# Matching a wanted density within crystals that contain bismuth

Which of 13 crystals that contain bismuth has a density of 13.708 g/cm³, within 0.200 g/cm³? We answer this one candidate at a time. Each calculation uses PET-OMAD-S in UPET.

Below, each candidate appears with its known mean atomic mass.

```
candidate         structure  mean atomic mass (u)
Na2NbAg4BiTe8          Amm2                 112.5
Al4BiSb2As            I-42m                  79.4
Hf6CoBi2              P-62m                 172.0
LiBi6Se8                R-3                 126.2
NaBiS2               P4/mmm                  74.0
InAuBi         half-Heusler                 173.6
NbBiTe4              Pmn2_1                 135.4
CuBiO2               P2_1/m                  76.1
Rb2NbBiO6             Fm-3m                  56.9
RbBi2           cubic Laves                 167.8
Ga2InBiP2              P3m1                  87.5
CaLaBi                 Cmm2                 129.3
SnBi              rock salt                 163.8
```

For crystals that contain bismuth, mean atomic masses and densities mostly rise together in earlier results. So a higher mean atomic mass points to a higher density. The choice follows this rule. The search begins with CuBiO2. It gives 7.963 g/cm³. The value falls short of the target. We pick a higher mean atomic mass. Hf6CoBi2 has 172.0 u and yields 13.739 g/cm³. This matches the target of 13.708 g/cm³. The crystal sought is found after two runs.